Among 12 crystals that contain selenium, we look for one with a density of 5.34 g/cm³, within 0.09 g/cm³. The density is calculated with r2SCAN in GPAW for one candidate after another. Each candidate's mean atomic mass is already available. The table below collects these values.

| candidate | mean atomic mass (u) |
|---|---|
| LiInSe2 (I-42d) | 70 |
| In3AgSbAsSe2 (Pmm2) | 101 |
| MgZn3Se4 (P-4m2) | 67 |
| Sn2Sb2Se5 (Cm) | 97 |
| Sn2PbSe3 (P-3m1) | 114 |
| GaInCdSe4 (I-4) | 88 |
| CoSe2 (Pa-3) | 72 |
| Cu2HgSnSe4 (I-4) | 95 |
| Cd2Sn2TeSe3 (P4/mmm) | 103 |
| Mg3SnTe2Se2 (Pmmm) | 76 |
| K5CuSe3 (P-62m) | 55 |
| NaGaSe2 (R-3m) | 63 |

To choose the next candidate, we use a trend seen in earlier results for crystals that contain selenium: where the mean atomic mass is higher, the density is mostly higher as well.

The search opens with LiInSe2. Its density is 4.41 g/cm³. Too low, then, and so the next candidate should have a higher mean atomic mass. We take GaInCdSe4 (88 u) and find 5.31 g/cm³. This is the crystal we were looking for, and the search ends here after two runs.